**Finding a wanted effective hole mass among crystals of four elements**

The search covers 13 crystals of four elements, with the goal of an effective hole mass of 0.84 mₑ to within 0.07 mₑ. Candidates are calculated one by one with WC as implemented in GPAW. The atomic positions and cell shapes were optimized in advance with another method, PBEsol. Earlier calculations give the band gap of each candidate, as listed in the following table.

| candidate | band gap (eV) |
|---|---|
| Al3Ga2BAs6 (P31m) | 0.606 |
| HfTiSn2O8 (C2/m) | 2.016 |
| SiGeSn2O8 (Cmmm) | 1.399 |
| VPb2AsO6 (Amm2) | 1.136 |
| Mg3Cd3SeS5 (P3m1) | 1.565 |
| SiGeSnN4 (Cm) | 1.087 |
| VPb2BiO6 (Amm2) | 1.226 |
| LuAlGa2O6 (R3) | 3.124 |
| MgPbTeSe (P3m1) | 0.910 |
| Na2Zn2SeC (P4mm) | 0.528 |
| LiIn2AgTe4 (I-4) | 0.792 |
| Si2SnPbS6 (R3) | 1.139 |
| MgZnSn2O6 (R3) | 1.943 |

For crystals of four elements, earlier results show a general trend: where the band gap is larger, the effective hole mass is mostly larger. This trend guides the choice. Starting with Na2Zn2SeC, the search obtains an effective hole mass of 0.76 mₑ. Since the result is below the target, a crystal with a larger band gap is chosen next. This is Al3Ga2BAs6, whose band gap is 0.606 eV, and its result is 0.18 mₑ. The value for Al3Ga2BAs6 runs against the expected trend and lies further from the target. Other factors besides the band gap play a part, and the search continues. Because the last result is too low, the search moves to a crystal with a larger band gap, namely SiGeSn2O8 (1.399 eV). The result is 1.38 mₑ. A straight line through the last two results places the target at a band gap of about 1.042 eV. Of the remaining candidates, SiGeSnN4 comes nearest, with 1.087 eV, and it gives 0.66 mₑ. The last two results, joined by a straight line, indicate a band gap of about 1.165 eV. The next candidate is therefore Si2SnPbS6, whose band gap of 1.139 eV is closest, and the calculation gives 0.52 mₑ. Here the rule of thumb fails: Si2SnPbS6 moves the result away from the target. The band gap alone cannot predict the outcome, so the search proceeds. Because the last result is too low, the search moves to a crystal with a larger band gap, namely VPb2BiO6 (1.226 eV). The result is 0.82 mₑ. This crystal meets the target of 0.84 mₑ within the tolerance, and the search ends after six runs.